Calculations with PBEsol in the unnamed code are carried out at several settings of share of Nb replaced by Hf in order to determine where the volume per atom of Nb2C (CdI2 type) reaches 14.799 Å³, within 0.100 Å³. Runs can be carried out at 0, 33.3, 50, 83.3 and 100 % only.

An initial calculation at 100 % yields 16.074 Å³.

At the extreme setting used first, the computed value is too high. The remaining settings lie on a single side, and 50 % is taken next. It gives 14.748 Å³. As this lies within the tolerance, the search terminates here.